**Fe2CoNi (Imm2): setting the net spin moment per atom by varying the thickness of a film with (100) faces**

The aim is to find the thickness of a film with (100) faces that brings the net spin moment per atom of Fe2CoNi (Imm2) to 1.986 μB, with a tolerance of 0.003 μB. Runs were done with LDA in SIESTA. All structures were relaxed with PBE before these calculations were carried out. Only a fixed set of settings can be used for the runs, namely 3.7, 4.9, 6.2 and 7.4 Å.

At 6.2 Å, a value of 1.978 μB is obtained. This is too low, and from one run the direction to go is not known, so a second run is made at 3.7 Å. It gives 2.098 μB. The target is bracketed by 3.7 Å and 6.2 Å. At 4.9 Å, which lies between them, 1.985 μB is obtained. That lies within the tolerance, and no further runs were needed.